## Screening crystals that contain palladium by elastic constant C13

Which of 11 crystals that contain palladium has an elastic constant C13 of 81.9 GPa, within 5.0 GPa? The elastic constant C13 is calculated for one candidate at a time with PET-OMat-S in UPET 0.3.1.

The volume per atom of every candidate is known from earlier calculations and listed below.

```
candidate	structure	volume per atom (Å³)
K4PdPtC4	P-3m1	24.6
CuPd2Sn	P3m1	17.0
Au3PdSn	P3m1	20.2
NiAuPd2	P3m1	15.0
Rb4PdPtC4	P-3m1	27.2
AuPd5Sn6	P-3m1	21.2
Mn2CoPd	P4/mmm	13.5
V2NiPdSi2	R3m	15.1
Mn2CdPdSb2	R3m	22.7
Ni6PdPt	P4/mmm	12.1
Co3PdSi3Ge	R3	12.1
```

Earlier calculations on crystals that contain palladium show volumes per atom and elastic constants C13 mostly moving in opposite directions: a larger volume per atom tends to come with a lower elastic constant C13. The search relies on this.

1. The first calculation, for K4PdPtC4, gives an elastic constant C13 of 9.6 GPa.
2. To raise the value, the next choice has a smaller volume per atom: CuPd2Sn, with 17.0 Å³, giving 102.8 GPa.
3. Drawing a straight line through the last two points gives a volume per atom of about 18.7 Å³ for the target. Au3PdSn, with 20.2 Å³, is the nearest remaining candidate and gives 82.1 GPa.

This crystal is the match, and the search concludes.